Question: which share of Mg replaced by Zn brings the formation energy of MgSiN2 (Pna2_1) to -1.4377 eV/atom, within 0.0200 eV/atom? We use PBEsol calculations in SIESTA to find out. The available settings are 0, 25, 50, 75 and 100 %. No other values can be used.

Run 1 is at 75 %. We get -1.1708 eV/atom. The result is above the target. To find the direction, we run at 50 %. This gives -1.2599 eV/atom.

A straight line through the last two runs reaches the target at about 0 %. The nearest available setting is 0 %. It gives -1.4330 eV/atom. That meets the target of -1.4377 eV/atom. No more runs are needed.